# Progress on finding a wanted density of states near the Fermi level among crystals of space group P6_3/mmc

Among 12 crystals of space group P6_3/mmc, we look for a density of states near the Fermi level of 0.250 states/eV per atom within 0.030 states/eV per atom, running r2SCAN+D3(BJ) calculations in the unnamed plane-wave code for one candidate at a time. The following table collects the mean nearest-neighbour distance of the candidates from earlier calculations.

```
candidate	mean nearest-neighbour distance (Å)
MoN	2.149
TaTe2	2.792
BiI	3.170
NbS2	2.472
Ti2In	2.751
PtS2	2.436
NbTe2	2.797
Ti2Sn	2.739
NbSe2	2.598
TaSe2	2.591
Ru3Mo	2.668
VS2	2.351
```

The choice follows a trend from earlier results for crystals of space group P6_3/mmc: where the mean nearest-neighbour distance is larger, the density of states near the Fermi level is mostly higher.

1. First we calculate NbTe2 and obtain 0.984 states/eV per atom.
2. We are above the target and move to a smaller mean nearest-neighbour distance: VS2, at 2.351 Å, yields 0.165 states/eV per atom.
3. By linear estimate from the last two results, the target lies near a mean nearest-neighbour distance of 2.397 Å. The closest remaining candidate, PtS2 at 2.436 Å, gives 0.606 states/eV per atom.

This report ends the search with no match. The results and the search rule narrow the mean nearest-neighbour distance of the wanted crystal to a range from 2.351 Å to 2.436 Å. The candidates we have not yet tried all lie outside that range. Of the results we have, VS2's 0.165 states/eV per atom comes closest.